Problem: from 11 crystals that contain germanium, find a crystal with an elastic constant C11 of 264 GPa (tolerance 7 GPa). The elastic constant C11 is computed with PET-OMAD-S in UPET for one candidate at a time. The volume per atom of each candidate is known from earlier calculations and is listed below.

| candidate | structure | volume per atom (Å³) |
|---|---|---|
| Pd2Pt2SiGe3 | I4mm | 15.28 |
| Pd4SiGe | P-6 | 14.32 |
| Si4Ge5Sn | I-4m2 | 22.52 |
| ZnCu6Ge | P-6m2 | 11.98 |
| SiGe7 | P-43m | 22.37 |
| CoGe | P2_13 | 11.89 |
| Ge4SnPb3 | I-42m | 30.89 |
| Ni3Ge | Cu3Au type | 10.93 |
| PtGe2 | fluorite | 17.97 |
| PdWGe | P4/nmm | 15.71 |
| SiGe2Pb | P-4m2 | 25.93 |

For crystals that contain germanium, earlier results suggest that a larger volume per atom usually comes with a lower elastic constant C11, so the choice follows that trend.

1. The first candidate is Pd4SiGe. Its elastic constant C11 comes out as 253 GPa.
2. The result is below the target. The next candidate should have a smaller volume per atom, and ZnCu6Ge (volume per atom 11.98 Å³) gives 191 GPa.
3. The result for ZnCu6Ge moved away from the target, contrary to the rule of thumb. The volume per atom is therefore not all that determines the result. The search continues. A candidate with a smaller volume per atom should bring the value up. The next one is Ni3Ge, whose volume per atom is 10.93 Å³, and it gives 303 GPa.
4. This is too high, so a crystal with a larger volume per atom is taken next: CoGe, with 11.89 Å³. It gives 266 GPa.

Its result lies within the tolerance, so this is the crystal that was looked for.